# Matching a target minimum direct gap within crystals of three elements

Which of 10 crystals of three elements has a minimum direct gap of 2.8 eV, within 0.1 eV? You calculate the minimum direct gap for one candidate at a time with HSE06@PBE in GPAW. All calculations use geometries relaxed beforehand with PBEsol.

The mean atomic mass is known for all candidates and appears in the following table.

| candidate | mean atomic mass (u) |
|---|---|
| RbZnF3 (cubic perovskite) | 41.6 |
| Al2InN3 (Cmc2_1) | 35.1 |
| SnSiO4 (P-6m2) | 35.1 |
| WMoO6 (I4/mmm) | 47.0 |
| Cs2HgTe2 (Pbam) | 144.3 |
| Cd3Te2S (P3m1) | 104.1 |
| AlInS3 (R32) | 47.6 |
| GaAlP2 (R3m) | 39.7 |
| LiZnSb (half-Heusler) | 64.7 |
| Cd2HgS3 (Imm2) | 86.9 |

We pick candidates with a simple rule that holds for crystals of three elements: a higher mean atomic mass usually comes with a smaller minimum direct gap.

1. You start with WMoO6, which gives 1.8 eV.
2. The value is too low. Next is Al2InN3, whose mean atomic mass of 35.1 u is lower, and the result is 3.5 eV.
3. A straight line through the last two results puts the target at a mean atomic mass of about 40.0 u. Of the candidates left, GaAlP2 comes nearest with 39.7 u, and it gives 2.7 eV.

That matches the target of 2.8 eV, and the search ends after three runs.